What biaxial strain in the (110) plane puts the volume per atom of Zn2SeS (P-4m2) at 22.24 Å³? Within 0.03 Å³ is good enough. We try settings one by one with PBE in SIESTA. Runs are possible at -1.5, -0.75, 0, +0.75 and +1.5 %. That's the full list.

At +0.75 %, the result is 22.43 Å³. That's our starting point. Our value is too high. Because stretching a crystal usually gives it more volume, the next step is 0 %. It gives 22.30 Å³.

Right direction, too small a step. Next is -0.75 %. Result: 22.16 Å³. So the search ends without a match. The target is 22.24 Å³. It sits between -0.75 % and 0 %. There is no setting between those two. The best we have is 0 %, which gives 22.30 Å³. A linear estimate puts the target at about -0.32 %.